**Which biaxial strain in the (001) plane gives the target minimum direct gap in WSnO5 (Pm)**

Runs in GPAW with PBEsol are used to find the biaxial strain in the (001) plane at which the minimum direct gap of WSnO5 (Pm) comes to 0.791 eV, to within 0.008 eV. The available settings are -1.5, -0.75, 0, +0.75 and +1.5 %, and no others.

The first run, at 0 %, gives 0.862 eV.

Too high. The direction is not yet known, so a second run is made at +1.5 %. It gives 0.796 eV. The result is within the tolerance. The search is complete after two runs.